The goal is a volume per atom of 12.04 Å³ for BaTiO3 (cubic perovskite), within 0.04 Å³, by adjusting the pressure. The runs below were done with PBEsol in GPAW. Runs can be set up at 0, 4, 8, 12 and 16 GPa, but not at any setting other than these.

Starting at 8 GPa, the calculation gives 12.13 Å³.

So far the result is too high, and because pressure lowers the volume per atom, the search moves to 12 GPa. That run gives 11.91 Å³. The search ends without a match. Settings 8 GPa and 12 GPa are neighbours, and their results bracket 12.04 Å³, yet both fall outside the tolerance. Of the two, 8 GPa comes closest at 12.13 Å³. Interpolating linearly between them puts the target at roughly 9.6 GPa.